Searching crystals that contain silicon for a target minimum direct gap

The task is to find, among 11 crystals that contain silicon, a crystal whose minimum direct gap is 3.55 eV within 0.20 eV. Each candidate is calculated in turn with LDA, using GPAW 26.7.0. Before these calculations, all structures were relaxed with a different method, HSE06. The mean atomic mass of each candidate is already known and is listed below.

```
candidate   structure  mean atomic mass (u)
Lu2CdSiO6         R-3                    59
HfZn2SiO6          R3                    43
ZnAg2SiS4         I-4                    55
SiPbO4            I-4                    50
SiO2           C222_1                    20
CdSiP2          I-42d                    51
AlSiP3           Pnma                    30
SiN2             Pa-3                    19
CdCu2SiTe4      I-42m                    97
SrAu2SiS4        I222                    80
SiO2           rutile                    20
```

Among crystals that contain silicon, a higher mean atomic mass mostly goes with a smaller minimum direct gap, as earlier results show. The search uses this to pick candidates.

1. We start with SrAu2SiS4 and obtain 1.97 eV.
2. The result is too low. With a lower mean atomic mass of 59 u, Lu2CdSiO6 is next and gives 3.60 eV.

That meets the tolerance. The search ends here after two runs.